Goal: a density of states near the Fermi level of 0.53 states/eV per atom ± 0.01 states/eV per atom for ZrHfN2 (P-6m2), by varying the thickness of a film with (11-20) faces. Calculations: PBEsol, CP2K. The geometries come from an earlier relaxation with PBE. Runs can be made at 4.8, 6.3, 7.9 and 9.5 Å only.

The first run, at 6.3 Å, gives 0.56 states/eV per atom. The value exceeds the target. A second run at 9.5 Å, to find the direction, gives 0.50 states/eV per atom. The results at 6.3 Å and 9.5 Å bracket the target, so 7.9 Å is tried next: 0.54 states/eV per atom. The target of 0.53 states/eV per atom is met within the tolerance, and the search stops here.

Here are the runs in the order they were carried out.

| thickness (Å) | DOS within 0.2 eV of the Fermi level (states/eV per atom) |
|---|---|
| 6.3 | 0.56 |
| 9.5 | 0.50 |
| 7.9 | 0.54 |